### Screening crystals that contain lanthanum for a wanted density of states near the Fermi level

We are looking among 15 crystals that contain lanthanum for one with a density of states near the Fermi level of 0.20 states/eV per atom, to within 0.03 states/eV per atom. Each candidate is calculated separately with PBEsol in GPAW 26.7.0.

The table below lists the mean atomic mass of each candidate, which is already known.

| candidate | structure | mean atomic mass (u) |
|---|---|---|
| KLaSi4 | Pmmm | 48 |
| LaGa2BiS6 | P4/mmm | 68 |
| LaCo2C2 | I4/mmm | 56 |
| LaNiAsO | P4/nmm | 72 |
| LaCu | CsCl type | 101 |
| LaCo2As2 | I4/mmm | 81 |
| LaFeO3 | Imma | 49 |
| La8S | P-62m | 127 |
| KLaIrO4 | I4mm | 62 |
| LaLuMgGe2 | Cmmm | 97 |
| NaLaZn2Ag2 | Cm | 85 |
| LaAgPb5 | P4/mmm | 183 |
| LaRuBi2O6 | R3 | 75 |
| Ba3LaBi2 | Immm | 161 |
| CaLaMn2O6 | Fm-3m | 38 |

Earlier results tell us that for crystals that contain lanthanum, the density of states near the Fermi level is mostly higher when the mean atomic mass is higher. That guides the choice here.

The first candidate is KLaIrO4. Its density of states near the Fermi level comes out as 0.51 states/eV per atom. The result is above the target. We move to a lower mean atomic mass and pick CaLaMn2O6 (38 u), which gives 0.20 states/eV per atom. That is within the tolerance, so this is the crystal we were looking for.